I looked for the biaxial strain in the (11-20) plane at which BN (wurtzite) has a mean nearest-neighbour distance of 1.5632 Å, allowing 0.0010 Å either way, using PBEsol in VASP. Only the settings -1.6, -0.8, 0, +0.8 and +1.6 % can be run, and no values in between.

At 0 %, the first calculation gave 1.5600 Å.

It is known that stretching a crystal usually moves its atoms apart. As the value was too low, the next run used +0.8 %, and the result was 1.5632 Å. As this is within the tolerance, no further runs were needed. The search took two runs in total.